The c-axis product of resistivity and mean free path is to be calculated with PBEsol in VASP, one crystal at a time, until one of 12 crystals of two elements is found with a value of 13.24 ×10⁻¹⁶ Ω m², within 0.90 ×10⁻¹⁶ Ω m². The volume per atom of each candidate is known from earlier calculations and is listed in the table below.

<table>
<tr><th>candidate</th><th>volume per atom (Å³)</th></tr>
<tr><td>YAu2 (I4/mmm)</td><td>20.2</td></tr>
<tr><td>Pd5Mo (P-62m)</td><td>14.5</td></tr>
<tr><td>NbTe2 (CdI2 type)</td><td>25.4</td></tr>
<tr><td>Zr3In (I4/mmm)</td><td>21.7</td></tr>
<tr><td>WMo2 (I4/mmm)</td><td>15.5</td></tr>
<tr><td>VP2 (P6/mmm)</td><td>12.6</td></tr>
<tr><td>Sn5C (P3m1)</td><td>28.1</td></tr>
<tr><td>AgSn3 (I4/mmm)</td><td>23.9</td></tr>
<tr><td>Al4Cu (I4/mmm)</td><td>15.0</td></tr>
<tr><td>PtRu3 (P-6m2)</td><td>13.8</td></tr>
<tr><td>Au3Pd (I4/mmm)</td><td>16.3</td></tr>
<tr><td>CoRh (R-3m)</td><td>12.2</td></tr>
</table>

The choice of candidates is guided by a trend seen in earlier results for crystals of two elements: where the volume per atom is larger, the c-axis product of resistivity and mean free path is mostly larger as well.

We start with CoRh. Its c-axis product of resistivity and mean free path comes out as 4.43 ×10⁻¹⁶ Ω m². The result lies below the target, which points to a larger volume per atom. The next candidate is Al4Cu, with 15.0 Å³, and it gives 8.20 ×10⁻¹⁶ Ω m². Joining the last two results by a straight line gives a volume per atom of roughly 18.7 Å³ for the target. The nearest candidate left is YAu2 (20.2 Å³), and it gives 13.78 ×10⁻¹⁶ Ω m². This crystal is the one that was looked for, so the search ends here.